Target: a minimum direct gap of 4.8 eV, within 0.1 eV. Candidates: 10 crystals of three elements. Method: PBEsol0 in PySCF 2.15.1, one crystal per run. Before these calculations, all structures had been relaxed with PBEsol.

We already have the mean atomic mass for all candidates, as listed here.

```
candidate  structure  mean atomic mass (u)
Cd2SeS          P3m1                    84
SiSnC2          P3m1                    43
GaAlN2          P3m1                    31
Cd4Te3Se       P-4m2                   114
KCuTe       P6_3/mmc                    77
KAuS            Cmcm                    89
GaAlP2          P3m1                    40
GaAlSb2         P3m1                    85
GaAlAs2         P3m1                    62
Ge2TeSe         R-3m                    88
```

Earlier results for crystals of three elements show that those with a higher mean atomic mass mostly have a smaller minimum direct gap. We use this to guide the choice of the next candidate.

Starting with Cd2SeS, we obtain 2.1 eV. Too low. We move to a crystal with a lower mean atomic mass, namely GaAlN2 (31 u), which gives 4.8 eV. This crystal falls within the tolerance of the target, so the search ends with it.